Aim: among 14 crystals of space group P4_2/mmc, find one with a density of 14.05 g/cm³, within 0.30 g/cm³. Candidates are calculated one by one with MACE-MPA-0 in MACE 0.3.16. Each candidate's mean atomic mass is known beforehand and listed below.

| candidate | mean atomic mass (u) |
|---|---|
| BaSrTiRuO6 | 47.0 |
| NbNiSi | 59.9 |
| PdS | 69.2 |
| ReW3 | 184.4 |
| BaSrScTaO6 | 54.7 |
| LiAg2Sn | 85.3 |
| PtSe | 137.0 |
| PdO | 61.2 |
| PdSe | 92.7 |
| TlAuPd2 | 153.5 |
| BaCaLuAsO6 | 52.3 |
| SrTiSnPbO6 | 55.7 |
| BaSrHfTiO6 | 54.7 |
| MnPtSn | 122.9 |

Among crystals of space group P4_2/mmc, those whose mean atomic mass is higher have mostly shown a higher density in earlier results. The search uses this as a guide. The first candidate, PtSe, gives 10.23 g/cm³. The result is too low. Next comes ReW3, whose mean atomic mass is higher (184.4 u). It gives 19.12 g/cm³. Linear estimate: a mean atomic mass of about 157.4 u. Nearest remaining candidate TlAuPd2 (153.5 u), result 14.22 g/cm³. This is the crystal that was wanted, and the search ends.